Goal: the strain along [0001] under uniaxial stress at which the density of AuPt (WC type) reaches 20.404 g/cm³, within 0.008 g/cm³. Calculations use PBEsol in VASP. The available settings are -1, -0.5, 0, +0.5 and +1 %. No others can be run.

The search starts at 0 %, which gives 20.362 g/cm³. Current value: too low. Since stretching a crystal usually lowers its density, the search moves toward -0.5 %. The run at -0.5 % gives 20.403 g/cm³. This is close enough. The search is complete after two runs.